The question here is what biaxial strain in its plane brings the film height of Bi3SbTe6 (single layer) to 7.42 Å, to within 0.01 Å. Calculations with PBEsol in VASP answer it. The runs are limited to the following settings: 0, +0.8, +1.6 and +3.2 %.

Starting point 0 %, result 7.49 Å. First run: an extreme setting, and the value is too high. There is nothing further out in that direction, so the search moves the other way. +1.6 % gives 7.36 Å. The last two runs, joined by a straight line, hit the target at roughly +0.86 %. +0.8 % is the nearest setting I can use, and it gives 7.43 Å. Close enough to the target of 7.42 Å. Done after three runs.